Using VASP with PBEsol, we calculate the static permittivity of one candidate at a time until one of the 9 crystals that contain potassium comes within 0.30 of 7.42. Earlier calculations provide the minimum direct gap for all candidates, listed here.

| candidate | minimum direct gap (eV) |
|---|---|
| K2IBr (P4/mmm) | 4.01 |
| KAu3Se2 (P-3m1) | 1.38 |
| KYF4 (R-3m) | 7.22 |
| CsKSe (half-Heusler) | 2.31 |
| KPTeH2O3 (Cm) | 3.01 |
| KClO3 (P2_1/m) | 5.44 |
| K2SnCl6 (Fm-3m) | 2.36 |
| K4BrCl3 (R-3m) | 4.54 |
| KNaNb2O6 (R3m) | 2.16 |

Earlier results for crystals that contain potassium show that those with a larger minimum direct gap mostly have a lower static permittivity. We use this to guide the choice. We start with K4BrCl3. Its static permittivity is 5.26. That is too low, so we turn to a crystal with a smaller minimum direct gap: K2IBr, with 4.01 eV. It gives 6.27. Drawing a straight line through the two latest results, we expect the target at a minimum direct gap of about 3.41 eV. We take KPTeH2O3, at 3.01 eV, and obtain 7.26. This crystal is the one we were looking for, since its result lies within the tolerance of the target.